# Search over biaxial strain in the (001) plane for a target density of Ga2NiS4 (C2/m)

A search was made for the biaxial strain in the (001) plane that brought the density of Ga2NiS4 (C2/m) to 4.263 g/cm³, within 0.010 g/cm³, using calculations with rev-vdW-DF2 in VASP 6.6.1. Only the settings -4.5, -3, -1.5 and 0 % were accessible to the calculations.

Starting at −3 %, the calculation gave a value of 4.163 g/cm³.

The current value was too low, and because stretching a crystal usually lowers its density, the search turned to the side this implied. At −4.5 % the result was 4.260 g/cm³.

This value satisfied the tolerance set for the target, and the search finished after two runs in total.